Using VASP with PBE, the workflow calculates the volume per atom of 10 crystals that contain calcium one by one until it finds a value of 31.19 Å³, within 0.80 Å³.

The table below gives the mean atomic mass of each candidate, which is available before the search begins.

| candidate | structure | mean atomic mass (u) |
|---|---|---|
| CaCl | P4/mmm | 37.8 |
| Ca2SeO | P4/mmm | 43.8 |
| CaGe2N3 | I4/mmm | 37.9 |
| CaB3 | P6_3/mmc | 18.1 |
| CaTi6 | Fm-3m | 46.8 |
| Ca2S3 | R-3m | 35.3 |
| Ca2HfI | P6/mmm | 96.4 |
| BaCaF4 | P4/mmm | 42.2 |
| Ca3Nb | P6_3/mmc | 53.3 |
| CaCu3C2 | P6/mmm | 42.5 |

Among crystals that contain calcium, earlier results show that those with a higher mean atomic mass mostly have a larger volume per atom. This guides the choice of the next candidate.

The search starts with Ca2SeO, and the calculation gives 21.12 Å³. Since the result lies below the target, a crystal with a higher mean atomic mass is taken next: Ca3Nb, at 53.3 u, which gives 31.56 Å³. The target is met by Ca3Nb, with 31.56 Å³, and the workflow finishes after two runs.